Here we search for an effective electron mass of 0.120 mₑ, within 0.030 mₑ, among 9 crystals that contain lead. Candidates are calculated one at a time with PBEsol in Quantum ESPRESSO 7.5. The table below lists the band gap for each candidate, taken from earlier calculations.

| candidate | structure | band gap (eV) |
|---|---|---|
| CaLiNbPbO6 | F-43m | 2.06 |
| ZrSiGePbO8 | P2 | 1.62 |
| HfSi3PbO9 | P-6c2 | 3.72 |
| GePbTeSe | R3m | 0.38 |
| K4PbI6 | Pbam | 3.04 |
| HfAl2PbO6 | P4/mmm | 2.26 |
| Ba2PbO4 | Pbam | 1.22 |
| BaPb3Se4 | Pm-3m | 0.45 |
| MgPbS2 | Pmmn | 1.05 |

Earlier results for crystals that contain lead show that those with a larger band gap mostly have a larger effective electron mass. We use this to guide the choice. Starting with HfSi3PbO9, we get an effective electron mass of 1.588 mₑ. Too high. Next is GePbTeSe, whose band gap is smaller, at 0.38 eV. Its result is 0.137 mₑ. The result is within the tolerance, and this crystal is the one the search was after.